The aim is to find the strain along [110] under uniaxial stress at which the transverse strain of CuPd (CsCl type) reaches 0.843 %, within 0.080 %. This is determined by a series of PBEsol calculations in the unnamed code. Calculations are available only at the following settings: -2, -1, +1 and +2 %.

Starting at +1 %, one obtains −0.369 %.

The result up to this point is too low. Given that a crystal that is stretched in one direction usually shrinks across it, the setting −2 % is examined next. It gives 0.847 %. The target of 0.843 % is thereby met within the tolerance, and the search stops here.